This section searches 11 crystals that contain scandium for a band gap of 3.80 eV, with a tolerance of 0.20 eV. The calculations use HSE06 in the unnamed code and proceed candidate by candidate. The crystal structures had been relaxed beforehand with a different method, r2SCAN.

The mean atomic mass of every candidate is already known. The table lists it.

```
candidate      structure  mean atomic mass (u)
ScIn2Cu3O6          C2/m                 46.77
Sc2AlGa           P4/mmm                 46.65
ScAlO3            P4/mbm                 23.99
ScAl2InO6             Cm                 30.97
RbScO2          P6_3/mmc                 40.61
Sc2AlAg3O6          C2/m                 44.71
ScInCu2O4          P-3m1                 43.86
ScHf5              P-62m                156.23
ScAlO3              C2/c                 23.99
Lu2Sc2Ga2InN7       Imm2                 56.58
Sc2AsSe             R-3m                 60.95
```

Among crystals that contain scandium, a higher mean atomic mass has in earlier results mostly gone together with a smaller band gap. The search draws on this tendency.

Starting with ScInCu2O4, we obtain 2.11 eV. Since the value is too low, the next candidate should have a lower mean atomic mass. For ScAlO3 (P4/mbm) (23.99 u), the result is 3.81 eV. This value is close enough to the target of 3.80 eV. The search among the crystals ends here.